The target is a lattice parameter c of 11.2618 Å for Al2GaInP4 (P-4m2), with a tolerance of 0.0200 Å. The setting varied is share of P replaced by Bi. Each run is a PBE calculation in VASP. The settings that can be computed are 0, 6.25, 12.5 and 25 %.

The first calculation is done at 6.25 %. It gives 11.3284 Å.

The result is too high. With only one point, the direction is unknown. A second run at 0 % gives 11.2483 Å.

The result meets the target within the tolerance. No further runs are needed.